This page records a search for the strain along [010] under uniaxial stress that brings the maximum zone-centre phonon frequency without LO shift of BaSnP2O8 (C2/m) to 1132.78 cm⁻¹ (tolerance 0.60 cm⁻¹), using PBE in VASP. Runs are possible at -4.5, -3, -1.5 and 0 % and at no other settings.

At 0 % the result is 1128.73 cm⁻¹. The next run uses -3 % and gives 1136.18 cm⁻¹. I chose it because the first run, made at the extreme setting, gave a result that was too low, so only settings on one side were left. By a straight line through the two latest results the target lies at about -1.6 %. At -1.5 %, the closest available, I get 1132.57 cm⁻¹. This meets the target of 1132.78 cm⁻¹ within the tolerance, and I stopped after three runs.